Calculations with vdW-DF3-opt2 in Quantum ESPRESSO are used to find the biaxial strain in the (110) plane that brings the mean nearest-neighbour distance of HgTe (zinc blende) to 2.8602 Å, within 0.0008 Å. Calculations can be done at 0, +0.5, +1 and +1.5 % and at no other setting.

Starting at 0 %, the result is 2.8578 Å. It is known that stretching a crystal usually moves its atoms apart. With the current value too low, the search continues at +1 %, which yields 2.8657 Å.

A straight line through the last two runs reaches the target at about +0.30 %. The nearest setting available is +0.5 %, which gives 2.8616 Å. No available setting meets the target. The target of 2.8602 Å falls between the results of the neighbours 0 % and +0.5 %, neither of which is close enough, and the nearer one is +0.5 % at 2.8616 Å. Linear interpolation places the target at about +0.32 %.